# Step by step: choosing the strain along [001] under uniaxial stress for a wanted density in WMo3 (P2/m)

In this example, the question is at which strain along [001] under uniaxial stress the density of WMo3 (P2/m) reaches 12.35 g/cm³, within 0.01 g/cm³. To answer it, we run calculations with EAM in LAMMPS 22 Jul 2025. In this tutorial, the only settings we can run are -0.75, 0, +0.75 and +1.5 %.

To begin, a run at 0 % yields 12.43 g/cm³. So far the value is too high. Since stretching a crystal usually lowers its density, the next setting should lie on the side this points to, so we try +1.5 %. It gives 12.36 g/cm³. This result is close enough to the target of 12.35 g/cm³, and the search stops here after two runs.